Adjusting biaxial strain in the (001) plane in NiPdGe2 (Pmn2_1) until the density matches the target

Target for NiPdGe2 (Pmn2_1): a density of 8.631 g/cm³, within 0.005 g/cm³. I change the biaxial strain in the (001) plane and calculate each setting with SevenNet-l3i5 in SevenNet. The settings open to me are -4.5, -3, -1.5 and 0 %, and nothing else.

First setting tried: -3 %. Result: 8.600 g/cm³. The current value is too low, and stretching a crystal usually lowers its density. That points me to -4.5 %, which came out at 8.632 g/cm³. Good enough: the result is within tolerance, and I made two runs in total.